We want to know at which biaxial strain in the (100) plane the density of PdIrGe (P4/nmm) reaches 13.023 g/cm³, within 0.020 g/cm³. We answer this with r2SCAN calculations in VASP 6.6.1. Runs are available at -1, 0, +1 and +2 % and at no other settings.

The search opens with a run at -1 %, which gives 13.121 g/cm³. The value obtained so far is too high. Since stretching a crystal usually lowers its density, the next run uses +1 %, which gives 12.907 g/cm³. Drawing a straight line through the last two points puts the target near -0.1 %. We run the closest available setting, 0 %, and obtain 13.011 g/cm³. That is within the tolerance, and the search stops here, after three runs in total.

All runs discussed so far are collected in the following table, in the order they were carried out.

<table>
<tr><th>strain (%)</th><th>density (g/cm³)</th></tr>
<tr><td>-1</td><td>13.121</td></tr>
<tr><td>1</td><td>12.907</td></tr>
<tr><td>0</td><td>13.011</td></tr>
</table>